Search among crystals that contain bismuth for a chosen minimum direct gap

Among 14 crystals that contain bismuth, one is sought whose minimum direct gap lies within 0.090 eV of 0.606 eV. Candidates are calculated one after the other, using LDA in GPAW. Structures were relaxed beforehand with r2SCAN.

For all candidates, the mean atomic mass is known in advance. It is listed here.

| candidate | structure | mean atomic mass (u) |
|---|---|---|
| BiPS4 | Cmcm | 61 |
| NaSn2BiO6 | P4/mmm | 57 |
| La2AlBiO6 | P-6m2 | 61 |
| Bi2SeO2 | I4/mmm | 106 |
| NaSn2BiO6 | P4mm | 57 |
| CuBiO2 | Immm | 76 |
| LaAl2BiO6 | P-3m1 | 50 |
| LaAl2BiO6 | I-42m | 50 |
| NaTi2BiO6 | R3 | 42 |
| SrBi2O6 | P-31m | 67 |
| ScGe4Bi3Te10 | Pm | 124 |
| NaTi2BiO6 | P4/mmm | 42 |
| TiCoBi | half-Heusler | 105 |
| Tl2AgBiCl6 | Fm-3m | 94 |

For crystals that contain bismuth, the minimum direct gap mostly falls as the mean atomic mass rises. Earlier results show this. The choice of the next candidate follows it.

1. First candidate: NaTi2BiO6 (R3), with a minimum direct gap of 2.711 eV.
2. This is too high. A crystal with a higher mean atomic mass is next: ScGe4Bi3Te10, with 124 u. It gives 0.408 eV.
3. Below the target. The search turns to Bi2SeO2, whose mean atomic mass is 106 u, a lower value. Its result is 1.311 eV.

This search ends with no crystal found. It used three runs. The wanted mean atomic mass is expected between 106 u and 124 u, based on the results and the search rule. The candidates not yet computed all fall outside that range. The best result is 0.408 eV, obtained for ScGe4Bi3Te10.